One candidate at a time, the electron affinity of 11 sheets that contain chlorine is calculated with HSE06@PBE in GPAW 26.7.0 until one comes to 4.5 eV, within 0.1 eV. The structures used here come from an earlier relaxation with PBE+D3(BJ). From earlier calculations, the band gap values are as follows.

| candidate | form | band gap (eV) |
|---|---|---|
| AlClO | 2 layers | 7.33 |
| MgZnCl4 | 2 layers | 5.98 |
| MgCdCl4 | single layer | 5.58 |
| GaTeCl | 3 layers | 2.90 |
| CdCl2 | 5 layers | 4.84 |
| In2NCl | 2 layers | 1.81 |
| BeCl2 | single layer | 7.28 |
| YCl3 | single layer | 6.62 |
| LuYCl6 | single layer | 6.69 |
| AlAgCl4 | 2 layers | 4.65 |
| Re3Se4Cl | 2 layers | 1.75 |

In earlier results for sheets that contain chlorine, the electron affinity is mostly smaller when the band gap is larger. This is used to choose the next candidate.

Run 1 is MgCdCl4. Its electron affinity is 3.3 eV. Too low. The next choice is GaTeCl, whose band gap is smaller at 2.90 eV. It yields 4.1 eV. This is too low, so the next candidate has a smaller band gap: In2NCl, with 1.81 eV. It gives 4.5 eV. This is the crystal sought, and the search ends.